The target is a change in volume per atom of -2.455 % for CoMo2 (fluorite), within 0.090 %. The setting to vary is pressure. Each run uses PBEsol in VASP 6.6.1. The settings at which a calculation may be performed are restricted to 1.5, 3, 4.5 and 6 GPa.

A first calculation at 1.5 GPa gives -0.640 %. The first value was too high. It came from a setting at the end of the range. Every other setting lies on the same side. We try 3 GPa and get -1.260 %.

A linear estimate from the last two runs points to about 5.9 GPa. The run at 6 GPa is the nearest possible. Its value is -2.442 %. The value is close enough to the target. No further runs are needed.